The aim is to find the biaxial strain in the (0001) plane at which the mean nearest-neighbour distance of Ta5Al2C3 (R-3m) reaches 2.315 Å, within 0.001 Å. This is determined by calculations with MACE-MPA-0 in MACE 0.3.16. Of all conceivable settings, runs are possible only at -2, -1, 0, +1 and +2 %.

Starting at 0 % gave 2.311 Å.

It is known that stretching a crystal usually moves its atoms apart. Because the current value is too low, +1 % was chosen next, and it yielded 2.317 Å.

It was found that 2.315 Å falls between the results for 0 % and +1 %, which are neighbouring settings, while neither result is within the tolerance. The search was therefore ended without a match. +1 % is the closest, at 2.317 Å. A linear estimate places the target at about +0.7 %.